**Tuning the mean nearest-neighbour distance of LaIrSi3 (I4mm) by biaxial strain in the (001) plane**

The aim was to find the biaxial strain in the (001) plane at which the mean nearest-neighbour distance of LaIrSi3 (I4mm) reached 2.533 Å, within 0.002 Å. This was done with PET-OMat-S calculations in UPET. Runs could be performed only at -3, -2, -1 and 0 %.

The first value obtained, at 0 %, was 2.549 Å. At this stage the result was too high. It is known that stretching a crystal usually moves its atoms apart, so the search moved to -2 %. There the value was 2.529 Å. Since the target fell between the values at -2 % and 0 %, -1 % was chosen next. It gave 2.539 Å. Although the target of 2.533 Å fell between the results for the neighbouring settings -2 % and -1 %, both missed it by more than the tolerance. The best of them was -2 %, which gave 2.529 Å. A linear estimate put the target at about -1.6 %.

Each run described above appears in the table below, ordered by when it was made.

| strain (%) | mean nearest-neighbour distance (Å) |
|---|---|
| 0 | 2.549 |
| -2 | 2.529 |
| -1 | 2.539 |